**Search over the strain along [001] under uniaxial stress for a target transverse strain of WMo2N3 (C2/m)**

Using SevenNet-0 in SevenNet, we searched for the strain along [001] under uniaxial stress at which the transverse strain of WMo2N3 (C2/m) came to −0.56 %, within 0.06 %. Runs were possible only at the settings -2.4, -1.2, +1.2 and +2.4 %, so the calculations were limited to these values.

The first run, at +1.2 %, gave −0.29 %. At this point the value was too high. From physics, a crystal that is stretched in one direction usually shrinks across it. Following this, +2.4 % was run next and gave −0.53 %. This was within the tolerance of the target, so the search ended.